Searching films that contain aluminium for a wanted band gap

Which of 11 films that contain aluminium has a band gap of 0.56 eV, within 0.09 eV? We calculate the band gap for one candidate at a time with r2SCAN in the unnamed plane-wave code. For reference, the following table lists the mean nearest-neighbour distance of each candidate, taken from earlier calculations.

| candidate | crystal structure | film | mean nearest-neighbour distance (Å) |
|---|---|---|---|
| BaAl4(100) | I4/mmm | 9.0 Å | 2.85 |
| AlN(110) | zinc blende | 13.9 Å | 1.86 |
| ZnAlPS(11-20) | R3m | 5.7 Å | 2.28 |
| AlP(10-10) | wurtzite | 10.0 Å | 2.32 |
| AlGa2AsP2(010) | – | 12 Å, As at the surface | 2.36 |
| AlIn4Sb3As2(11-20) | R3m | 6.8 Å | 2.67 |
| Al2CS(11-20) | R3m | 10.4 Å | 2.00 |
| MnAl2Ni(110) | P4/mmm | 4.0 Å | 2.49 |
| AlCoAg(100) | I4mm | 8.7 Å | 2.46 |
| Ti2AlO5(001) | Cmcm | 4.8 Å | 1.81 |
| ZnAlInO4(11-20) | R3m | 8.2 Å | 1.90 |

For films that contain aluminium, a larger mean nearest-neighbour distance has mostly gone along with a smaller band gap in earlier results. That trend guides which candidate to try.

The search opens with Al2CS(11-20), and its band gap is 1.23 eV. Too high, so a larger mean nearest-neighbour distance is called for. The next choice is AlP(10-10), at 2.32 Å, and it yields 2.18 eV. Contrary to expectation, AlP(10-10) takes us further from the target. The mean nearest-neighbour distance is evidently not the whole story, and the search continues. With the result above the target, we try BaAl4(100), whose mean nearest-neighbour distance of 2.85 Å is larger. Its result is 0.00 eV. From a linear estimate based on the last two results, the target lies at a mean nearest-neighbour distance of about 2.71 Å. Among those left, AlIn4Sb3As2(11-20) is nearest (2.67 Å) and gives 0.53 eV. That makes it the crystal the search was after, and it ends after four runs.